Which of 12 gallium vacancies in crystals that contain arsenic has a defect formation energy of 2.5 eV, within 0.1 eV? We calculate the defect formation energy with PBE in VASP 6.6.1, one candidate at a time. From earlier calculations, the maximum shift of a host atom of each candidate is known:

| candidate | crystal structure | defect | max. shift of a host atom (Å) |
|---|---|---|---|
| Ga2SbAs | R3m | Ga vacancy (next to 3 As and 1 Sb), cell of 27 atoms | 0.4 |
| Ga2In3As4P | R3m | Ga vacancy (site 1 of 2), cell of 29 atoms | 0.6 |
| Al3Ga2As2P3 | Cm | Ga vacancy (next to 2 As and 2 P), cell of 29 atoms | 0.2 |
| Al2Ga2AsN3 | P3m1 | Ga vacancy (next to 1 N), cell of 31 atoms | 0.4 |
| Al2Ga5As5P2 | R3m | Ga vacancy (site 5 of 5), cell of 41 atoms | 0.3 |
| Al3Ga3As5N | Pmm2 | Ga vacancy (site 1 of 3), cell of 23 atoms | 0.3 |
| AlGa3AsP3 | R3m | Ga vacancy (site 3 of 3), cell of 31 atoms | 0.1 |
| Al2Ga3AsP4 | Imm2 | Ga vacancy (next to 1 As and 3 P), cell of 29 atoms | 0.4 |
| Ga5As3P2 | I-4m2 | Ga vacancy (next to 4 P), cell of 29 atoms | 0.1 |
| Al3GaAsP3 | Pmm2 | Ga vacancy, cell of 31 atoms | 0.1 |
| Ga4AsPN2 | P3m1 | Ga vacancy (next to 3 As and 1 P), cell of 31 atoms | 0.4 |
| AlGa3Sb2As2 | Pmm2 | Ga vacancy (site 2 of 3), cell of 31 atoms | 0.5 |

For gallium vacancies in crystals that contain arsenic, a larger maximum shift of a host atom mostly means a lower defect formation energy. We use this to choose the next candidate.

We calculate the Ga vacancy in Al3Ga2As2P3 first. It gives 4.0 eV.

Since the result is too high, we choose a crystal with a larger maximum shift of a host atom. This is the Ga vacancy in Al2Ga5As5P2, at 0.3 Å. Its result is 3.9 eV.

Too high. We move to a larger maximum shift of a host atom and pick the Ga vacancy in Ga2SbAs, whose maximum shift of a host atom is 0.4 Å. This gives 2.5 eV.

So this is the crystal we were looking for.